To find a crystal with a Young's modulus of 631.77 GPa (tolerance 20.00 GPa) among 11 crystals of the WC type, we calculated candidates individually with r2SCAN in the unnamed code.

Values of the formation energy from earlier calculations are available for all candidates and are collected in the table below.

\begin{tabular}{lr}
\hline
candidate & formation energy (eV/atom) \\
\hline
WN & -0.156 \\
WC & -0.234 \\
VN & -1.356 \\
AuRu & 0.551 \\
NbN & -1.335 \\
MoN & -0.407 \\
CuIr & 0.131 \\
WP & -0.425 \\
MoC & -0.217 \\
NbP & -1.099 \\
TaN & -1.333 \\
\hline
\end{tabular}

Among crystals of the WC type, a higher formation energy has mostly gone with a lower Young's modulus in earlier results. The search was guided by this relation.

With AuRu as the first candidate, the Young's modulus is 157.34 GPa. Being too low, the value calls for a lower formation energy. For NbP, with −1.099 eV/atom, the result is 295.21 GPa. The result falls short of the target. Moving to a lower formation energy, we calculated VN (−1.356 eV/atom) and obtained 665.36 GPa. From the last two results, a straight line meets the target at a formation energy of roughly −1.333 eV/atom. Among those left, TaN is nearest with −1.333 eV/atom, and its result is 626.49 GPa. With this result within the tolerance, the crystal meets the target of 631.77 GPa, and no further candidates were examined.